### Finding the share of Zn replaced by Mg that gives ZnO (wurtzite) the wanted heat capacity at 300 K

Here the target is a heat capacity at 300 K of 19.98 J/(K·mol of atoms) for ZnO (wurtzite), within 0.09 J/(K·mol of atoms), and the quantity we vary is the share of Zn replaced by Mg. Calculations are done with PET-OMAD-S in UPET. Keep in mind that calculations are available only at 0, 25, 50, 75 and 100 %, so the answer has to be one of these settings.

The first run, at 25 %, gives 19.81 J/(K·mol of atoms).

Too low. To learn which direction helps, we make a second run at 0 % and obtain 20.24 J/(K·mol of atoms). Between 0 % and 25 % there is no further setting to try, and neither of them is within the tolerance of the target, which lies between their results. The best we can report is 25 %, giving 19.81 J/(K·mol of atoms). If we draw a straight line between the two results, it crosses 19.98 J/(K·mol of atoms) near 15 %.